Calculations with PBEsol in GPAW 26.7.0 were used to determine at which biaxial strain in the (110) plane the strain normal to the plane of NbP (I4_1md) comes to 0.4 %, within 0.1 %. Runs are available at -1.5, -0.75, +0.75 and +1.5 % and at no other settings, which means the setting in question can only be one of these.

The first run, at +1.5 %, gives -0.6 %. It is known that a crystal that is stretched in a plane usually gets thinner across it. With the current value too low, this pointed the search toward +0.75 %, and the run there gave -0.3 %. Drawing a straight line through the two most recent points puts the target at roughly -1.00 %, and the run at -0.75 %, the nearest available setting, yields 0.3 %. That is close enough to 0.4 % to fall within the tolerance, and no further runs were needed.